Target band gap of InSe (P6_3/mmc) via control of biaxial strain in the (0001) plane

This search determines the biaxial strain in the (0001) plane that brings the band gap of InSe (P6_3/mmc) to 0.33 eV, within 0.04 eV. Calculations use PBEsol+D3 and are performed in GPAW. The crystal structures were relaxed beforehand with r2SCAN+D3(BJ). Runs are available only at the following settings: -2, -1, 0, +1 and +2 %.

At -1 %, the calculated value is 0.54 eV. The value is too high, and the direction of change is not yet known. A second run at +1 % gives 0.16 eV.

The last two results, joined by a straight line, put the target near +0.1 %. The run is made at 0 %, the closest available setting, and gives 0.35 eV. The result agrees with the target of 0.33 eV within the tolerance. The search is complete after three runs.